To find which of 10 crystals of three elements has an effective electron mass of 0.243 mₑ within 0.010 mₑ, we run PW91 calculations in GPAW, one candidate at a time. The structures used here come from a prior relaxation with r2SCAN.

Each candidate's minimum direct gap has been calculated before, and the values are gathered here.

| candidate | minimum direct gap (eV) |
|---|---|
| ZnSiN2 (P3m1) | 0.753 |
| ScAlN2 (Cm) | 2.653 |
| ScInO3 (R32) | 3.170 |
| HfSiC2 (P3m1) | 1.373 |
| CdSnO2 (P2_1/m) | 1.080 |
| Cd4Te3Se (P3m1) | 0.332 |
| Zn2TeSe (P3m1) | 0.523 |
| Zn2SeS (P3m1) | 1.423 |
| MgGeN2 (Pna2_1) | 2.879 |
| Y3In4N7 (C2/m) | 1.271 |

Earlier results for crystals of three elements show that those with a larger minimum direct gap mostly have a larger effective electron mass, which helps guide the choice here.

The first candidate is CdSnO2, with an effective electron mass of 0.427 mₑ.

Since the result is above the target, the next candidate should have a smaller minimum direct gap. We pick Cd4Te3Se (0.332 eV), which gives 0.050 mₑ.

The last two results, joined by a straight line, suggest a minimum direct gap of about 0.715 eV. The closest remaining match is ZnSiN2, with 0.753 eV, giving 0.237 mₑ.

That makes it the crystal the search was after, and it ends after three runs.